A search among crystals of 5 elements for a given density

The question here is which of 13 crystals of 5 elements has a density of 5.690 g/cm³, within 0.200 g/cm³, where the density is calculated with SevenNet-0 in SevenNet one candidate at a time. For guidance, the table below gives the known mean atomic mass of each candidate.

| candidate | structure | mean atomic mass (u) |
|---|---|---|
| BaSrZrHfO6 | Pmmm | 59.1 |
| Ag2HgSiSe3O | Cm | 87.2 |
| Al3GaIn2P2N4 | P1 | 41.5 |
| CaTiSnPbO6 | F-43m | 51.0 |
| In4CoNi5AgPd | Pmm2 | 85.5 |
| MgIn2Cd2SiO8 | Cm | 45.3 |
| ZrHfTiSiO8 | P2 | 39.5 |
| Li4TaNb2BiO12 | C2 | 39.8 |
| Zr2Sn2Te3SeS4 | Cm | 84.2 |
| Ti2Al5CoCuIr | Pm | 54.5 |
| ZrHfTa3NbC6 | Cm | 81.5 |
| ScBiSb2Te3Se3 | Pm | 111.7 |
| Li2SeC2SN2 | Pm | 22.1 |

To pick candidates, we rely on what earlier results for crystals of 5 elements show: those with a higher mean atomic mass mostly also have a higher density.

1. The search begins with Ti2Al5CoCuIr, at 6.352 g/cm³.
2. Because the result is too high, we choose MgIn2Cd2SiO8 next, whose mean atomic mass of 45.3 u is lower. Its value is 5.725 g/cm³.

This crystal meets the tolerance, and the search closes after two runs.